# Searching crystals that contain gallium for a crystal with the wanted band gap

You want to know which of 16 crystals that contain gallium comes to a band gap of 0.96 eV, give or take 0.10 eV. I work through them one at a time with mBJ in VASP. I relaxed the crystal structures beforehand with PBEsol, a different method from the one behind these values.

I start from the known mean atomic mass of the candidates, listed here.

| candidate | structure | mean atomic mass (u) |
|---|---|---|
| AlGaInSb3 | Imm2 | 96.13 |
| YGaCu2O4 | P-3m1 | 43.71 |
| ScGaN2 | P3m1 | 35.67 |
| AlGa3In2P6 | Cm | 54.30 |
| Y2GaInO6 | P-3m1 | 45.83 |
| GaP | wurtzite | 50.35 |
| ScGa2InO6 | P3m1 | 39.52 |
| Al5GaSb6 | Pm | 77.93 |
| GaInN2 | P3m1 | 53.14 |
| Al2Ga2InN5 | R3m | 37.83 |
| LiGaSe2 | I-42d | 58.65 |
| AlGa2P3 | Imm2 | 43.23 |
| Cs2GaInSe4 | I-42m | 95.78 |
| Mg2AlGa3O8 | R-3m | 29.48 |
| YScGaN3 | Imm2 | 40.93 |
| GaAlN2 | Pmn2_1 | 31.18 |

I let earlier results for crystals that contain gallium guide the choice. In those, the band gap is mostly smaller where the mean atomic mass is higher.

1. For Y2GaInO6, the first candidate, the band gap comes out at 3.03 eV.
2. The value is too high. Next is Al5GaSb6, with a higher mean atomic mass of 77.93 u, and it gives 1.44 eV.
3. That is too high, so I take a crystal with a higher mean atomic mass next: Cs2GaInSe4, whose mean atomic mass is 95.78 u. It gives 2.83 eV.
4. The result for Cs2GaInSe4 moves away from the target, against the rule of thumb, so the mean atomic mass is not all that counts. Since the result lies above the target, I pick AlGaInSb3, whose mean atomic mass is higher at 96.13 u. It gives 0.93 eV.

It falls within the tolerance, so this crystal is the one, found after four runs.